We want the pressure at which Si (P6_3/mmc) has a volume per atom of 19.950 Å³, give or take 0.070 Å³. To find it we run SCC-DFTB calculations with DFTB+. Now, runs can be done at 0, 2, 4 and 8 GPa, but not at any other setting.

First we try 0 GPa. That gives 20.367 Å³.

The value so far is too high, and since pressure lowers the volume per atom, the next setting to try is 4 GPa, which gives 19.605 Å³.

The linear estimate from the last two runs is about 2.2 GPa. We take 2 GPa, as close as we can get, which gives 19.969 Å³.

That is within the tolerance of the target, so the search stops here.